The question is which of 14 crystals that contain lead has a transverse speed of sound of 1.96 km/s, within 0.05 km/s. We calculate the transverse speed of sound one candidate at a time, with PET-OMAD-S in UPET 0.3.1. The table below lists the known mean atomic mass of each candidate.

```
candidate,structure,mean atomic mass (u)
Pd8Ge4SnPb3,Cm,117.6
Sn2Pb2Se3S,I4/mmm,115.1
SnPb,P4/mmm,163.0
GeSn2Pb,P3m1,129.3
Si2Ge4SnPb,Cm,84.1
AgPb3,Cu3Au type,182.4
MgSnPbSe3,P3m1,97.9
Sn2Pb6TeSe7,Pm,135.1
Cd3Pb3B2C2,P-6m2,100.4
La3PbS4,Pm-3m,94.0
CdPb3F8,Pm-3m,73.8
Hg4PbSe2S3,I4mm,126.4
Nb2PbO6,P-31m,54.3
Li7Pb2,Cmmm,51.4
```

In earlier results for crystals that contain lead, the mean atomic mass and the transverse speed of sound mostly move in opposite directions: a higher mean atomic mass tends to come with a lower transverse speed of sound. This informs which candidate we take.

For Cd3Pb3B2C2, the first candidate, the transverse speed of sound is 1.63 km/s. Too low. The next candidate, Si2Ge4SnPb, has a lower mean atomic mass of 84.1 u and gives 2.28 km/s. A straight line through the last two results puts the target at a mean atomic mass of about 92.1 u. Of the remaining candidates, La3PbS4 comes nearest (94.0 u), and it gives 2.07 km/s. The straight line through the two most recent results meets the target at a mean atomic mass near 99.2 u. So MgSnPbSe3 is next, at 97.9 u, and it gives 1.97 km/s. That matches the target of 1.96 km/s, so this crystal is the one sought.